Selecting from crystals that contain tantalum a crystal with a wanted density of states near the Fermi level

Find, among 9 crystals that contain tantalum, one with a density of states near the Fermi level of 0.72 states/eV per atom within 0.02 states/eV per atom. Each candidate is calculated in turn with LDA (VWN) in FLEUR MaX-R8.1. Structures: relaxed with r2SCAN before the calculations reported here. Each candidate's mean atomic mass is available from the start:

```
candidate	structure	mean atomic mass (u)
Ta3Al2C5	C2/m	66
Ti3TaSi2Ge2	Pmmm	66
Ta2WMoN4	P3m1	87
Zr2TaC2N	I4/mmm	67
TaNb4Ru5	P2/m	106
TaSiGe	F222	94
Zr2TaNbN4	Pmm2	64
TaW	Cmmm	182
ZrTaCu2	P-6m2	100
```

Use the trend found earlier for crystals that contain tantalum: a higher mean atomic mass mostly means a higher density of states near the Fermi level. The first candidate is TaNb4Ru5, with a density of states near the Fermi level of 0.69 states/eV per atom. To bring the value up, we choose a higher mean atomic mass. TaW has 182 u and gives 0.73 states/eV per atom. Its value matches 0.72 states/eV per atom within the tolerance, so this is the crystal looked for.